This entry determines the biaxial strain in the (0001) plane at which the minimum direct gap of ZrHf2Se3S3 (P3m1) reaches 1.84 eV, within 0.01 eV, using TASK calculations in GPAW 26.7.0. The crystal structures had been relaxed with r2SCAN+D3(BJ) before these calculations. The data cover the settings -1.5, -0.75, 0, +0.75 and +1.5 % and no others.

At −1.5 %, the starting point, the result is 1.64 eV.

Too low a value at the very first setting, which lies at one end of the range, leaves settings on one side only. Of these, −0.75 % is tried next and gives 1.71 eV.

The last two runs, joined by a straight line, point to roughly +0.64 %. +0.75 % is the closest setting available and yields 1.81 eV.

A straight line through the last two runs reaches the target at about +1.20 %. The nearest available setting is +1.5 %, which gives 1.84 eV.

Here the result is close enough to 1.84 eV to fall within the tolerance, which ends the search.